Which of these 14 crystals that contain nickel reaches a maximum atomic spin moment of 2.1 μB within 0.1 μB? Running them in turn with vdW-DF-cx in SIESTA 5.4.2. Structures were relaxed beforehand with a different method, PBEsol. Below is the density of states near the Fermi level for every candidate, taken from earlier calculations.

| candidate | structure | DOS within 0.2 eV of the Fermi level (states/eV per atom) |
|---|---|---|
| Co2NiRh | P3m1 | 1.176 |
| AlCoNiCu | P4mm | 0.956 |
| Fe2NiCu | R-3m | 0.857 |
| Mn2GaTlNi4 | R-3m | 0.640 |
| Fe2Co2Ni | I4mm | 1.266 |
| Mn2Fe2Ni | I4mm | 1.546 |
| Mn2GaCdNi4 | R-3m | 0.741 |
| Ni3Pt | Cu3Au type | 1.643 |
| Mn2GaInNi4 | R-3m | 0.662 |
| Fe2NiRu2 | I4mm | 1.261 |
| FeCoNiPd | Pmm2 | 1.035 |
| Fe2NiPt2 | I4mm | 0.922 |
| Ni2Pt | P2/m | 1.620 |
| HfFeCoNi | Pmm2 | 0.945 |

Among crystals that contain nickel, earlier results link a higher density of states near the Fermi level to a smaller maximum atomic spin moment in most cases. The choice follows this.

Run 1 is Mn2GaInNi4. Its maximum atomic spin moment comes out at 3.4 μB.

Too high. Next comes Co2NiRh, whose density of states near the Fermi level is higher at 1.176 states/eV per atom. Its result is 1.7 μB.

Linear estimate for density of states near the Fermi level: 1.055 states/eV per atom. FeCoNiPd is closest among those left, with 1.035 states/eV per atom. Value 2.8 μB.

Result: none. Wanted a crystal with a density of states near the Fermi level between 1.035 states/eV per atom and 1.176 states/eV per atom. This follows from the results so far and the rule that guided the search. No remaining candidate has a value there. Co2NiRh was nearest, at 1.7 μB.